The problem is to find which of 14 crystals that contain manganese has a Debye temperature of 386.3 K, within 10.0 K. The Debye temperature is calculated with SevenNet-l3i5 in SevenNet 0.13.0, for one candidate at a time.

Earlier calculations provide the volume per atom for every candidate. These values are collected below.

| candidate | volume per atom (Å³) |
|---|---|
| MnIn4Ni8Re3 (Pm-3m) | 14.140 |
| MnFe2Ni7Pd2 (Pmm2) | 11.994 |
| MnFeCo2P2 (Pmn2_1) | 11.044 |
| MnCdO2 (R-3m) | 12.510 |
| Li4VMnCo2P4 (I-42m) | 13.793 |
| Mn2SiO4 (spinel) | 11.049 |
| MnCrSb2 (Pnnm) | 20.028 |
| MnRu5Sn6 (C2/m) | 19.771 |
| Mn2Cd2Te3Se (P3m1) | 25.416 |
| MnCdTe2 (P4/mmm) | 26.914 |
| La2MnSiO6 (P-1) | 12.001 |
| Mn3BeSe4 (P-43m) | 23.904 |
| Mn4ZnCdS8 (F-43m) | 17.521 |
| TiV3Mn4B4 (Amm2) | 9.719 |

Since earlier results for crystals that contain manganese show that a larger volume per atom mostly accompanies a lower Debye temperature, we let the volume per atom guide the choice.

For MnIn4Ni8Re3, the first candidate, the Debye temperature is found to be 235.8 K.

Too low a value calls for a smaller volume per atom. The next candidate is TiV3Mn4B4, at 9.719 Å³, and it yields 664.8 K.

Joining the last two results by a straight line, we expect the target at a volume per atom of roughly 12.589 Å³. Among the candidates left, MnCdO2 (12.510 Å³) is nearest, and its result is 373.8 K.

A linear estimate from the last two results places the target near a volume per atom of 12.390 Å³. The closest remaining candidate is La2MnSiO6, with 12.001 Å³. It yields 389.0 K.

With 389.0 K, La2MnSiO6 meets the target of 386.3 K. The search required four runs.